**Dependence of the lattice parameter a of ZrTe (WC type) on the share of Te replaced by S**

The aim is to find the share of Te replaced by S at which the lattice parameter a of ZrTe (WC type) reaches 3.75 Å, within 0.02 Å. Calculations with r2SCAN in the unnamed code are used to answer this. Calculations are available only at the settings 0, 33.3, 66.7 and 100 %.

Starting at 33.3 %, the calculation produces 3.70 Å. A second point is needed, as the value is too low but one run cannot show which way to go. At 100 %, the result is 3.46 Å. The last step went in the wrong direction, so the next run is made on the other side, at 0 %. It gives 3.81 Å. The search ends without a suitable setting. The target of 3.75 Å falls between the results for the neighbouring settings 0 % and 33.3 %, yet both lie outside the tolerance. The nearest result is that of 33.3 %, at 3.70 Å, and linear interpolation places the target at about 18 %.